## Crystals that contain tungsten screened for a target Fermi velocity

Using GPAW with MS2, the Fermi velocity was computed candidate by candidate to find which of 10 crystals that contain tungsten comes to 4.61 ×10⁵ m/s within 0.10 ×10⁵ m/s. Before these calculations, the structures had been relaxed with PBEsol.

Each candidate's mean atomic mass, known before the search, is shown below.

| candidate | mean atomic mass (u) |
|---|---|
| WMoC (P3m1) | 97.27 |
| Co2W (P-3m1) | 100.57 |
| WSiC2 (R3m) | 58.99 |
| WP (I4_1md) | 107.41 |
| WSiGe (I4mm) | 94.85 |
| WMo2 (CdI2 type) | 125.25 |
| GaPt2W (Heusler) | 160.93 |
| Ga3W (I4/mmm) | 98.25 |
| TiWN2 (P-6m2) | 64.93 |
| Al3W (I4/mmm) | 66.20 |

In earlier results for crystals that contain tungsten, a higher mean atomic mass usually came with a higher Fermi velocity. Candidates were selected with this in mind. First in line is Ga3W, yielding 3.59 ×10⁵ m/s. Since the value falls short, a candidate with a higher mean atomic mass comes next. That is WMo2 (125.25 u), which gives 7.81 ×10⁵ m/s. A linear estimate from the last two results places the target near a mean atomic mass of 104.78 u, so WP, at 107.41 u the closest among those left, is calculated next. It yields 4.90 ×10⁵ m/s. A straight line through the last two results puts the target at a mean atomic mass of about 105.63 u. Of the remaining candidates, Co2W comes nearest (100.57 u) and gives 4.59 ×10⁵ m/s. Because this result lies within the tolerance, this crystal is the one sought, identified after four runs.